At which number of layers does the ionisation energy of MgCl2 (CdI2 type) reach 8.695 eV, within 0.010 eV? Calculations with rSCAN in VASP 6.6.1 answer this. Relaxation of the structures was done earlier with rev-vdW-DF2. Runs are available only at 1, 2, 3 and 4 layers.

First result: 8.605 eV, at 2 layers. That is too low, and one run does not show which way to go, so a second run follows at 3 layers. It gives 8.509 eV.

The last step went the wrong way, so the next run is at 1 layer, on the other side. It gives 8.694 eV. The target, 8.695 eV, is met within tolerance, and the search ends.